This section finds the share of Ca replaced by Mg that gives CaS (rock salt) a volume per atom of 17.35 Å³. The tolerance is 0.30 Å³. PBEsol calculations in VASP 6.6.1 are used. The available settings are 0, 25, 50, 75 and 100 %. No other settings can be run.

We start at 75 %. The result is 18.80 Å³. This lies above the target. A second setting, 100 %, is tried to find the direction. The result is 17.35 Å³. This is within the tolerance, so the search ends.